## Protocol: setting the density of ZnCd4Se2S3 (R3m) through the biaxial strain in the (0001) plane

We look for the biaxial strain in the (0001) plane that brings the density of ZnCd4Se2S3 (R3m) to 4.76 g/cm³ within 0.01 g/cm³, calculating with MACE-MPA-0 in MACE. We can perform runs at 0, +0.8, +1.6 and +2.4 %, but at no other settings.

We begin at 0 %, which yields 4.81 g/cm³. The value so far is too high. Since stretching a crystal usually lowers its density, the next run moves to +1.6 %, which gives 4.72 g/cm³. A straight line through the last two runs reaches the target at about +0.89 %. The nearest available setting is +0.8 %, which gives 4.76 g/cm³. That is within the tolerance, and no further run is needed.